### Search among crystals that contain tungsten for a target density

This search covers 9 crystals that contain tungsten. It looks for a density of 7.7 g/cm³, within 0.1 g/cm³. Each run is a GFN1-xTB calculation in tblite for a single candidate. For each candidate, the mean atomic mass is already known. It is given below.

```
candidate	structure	mean atomic mass (u)
TaWMo2Se8	P3m1	99.0
W2SeS3	P3m1	90.5
WS2	Pnma	82.7
TaWMo2S8	P3m1	67.8
W3MoSe6S2	P3m1	98.8
TaNbW2S8	Cmmm	74.8
WMo3TeS7	P3m1	68.6
NbW3SeS7	Pm	79.0
W2Mo2TeS7	P3m1	76.0
```

Earlier results cover crystals that contain tungsten. Within this group, the density is mostly higher when the mean atomic mass is higher. This trend guides the next choice.

The first calculation is for TaWMo2Se8. The result is 8.5 g/cm³. The value lies above the target. So the next candidate should have a lower mean atomic mass. W2SeS3 is chosen, at 90.5 u. Its result is 8.6 g/cm³. The step to W2SeS3 went the wrong way. The mean atomic mass is therefore not the only factor. Since the value is too high, NbW3SeS7 follows. Its mean atomic mass of 79.0 u is lower. The calculation gives 7.7 g/cm³. The condition is fulfilled by this crystal. No further candidates are examined.